At which share of Sn replaced by Si does the Young's modulus of SnO2 (rutile) reach 249.26 GPa, within 5.00 GPa? We answer this with PBEsol calculations in VASP 6.6.1. The choice of settings is limited to 0, 25, 50, 75 and 100 %.

The first run, at 100 %, gives 511.45 GPa. The first result, taken at an end of the range, was too high. This leaves only one direction open. Running with 50 % gives 248.43 GPa. This meets the target of 249.26 GPa within the tolerance, and the search stops.